# Finding the pressure that gives Al2GaInSbAs3 (P2_1) a chosen density

For Al2GaInSbAs3 (P2_1), the density should reach 4.663 g/cm³, within 0.020 g/cm³. The task is to find the pressure at which this happens. Each run is a PW91 calculation in SIESTA. Runs are possible only at the following settings: 0, 1.5, 3, 4.5 and 6 GPa.

The first calculation is at 0 GPa. The result is 4.542 g/cm³.

So far the result is too low. Since pressure raises the density, the next setting should be 3 GPa. The run with 3 GPa gives 4.761 g/cm³.

I drew a straight line through the last two results. It meets the target at about 1.7 GPa. The nearest setting is 1.5 GPa, which gives 4.655 g/cm³.

The target of 4.663 g/cm³ is met within the tolerance. The search took three runs.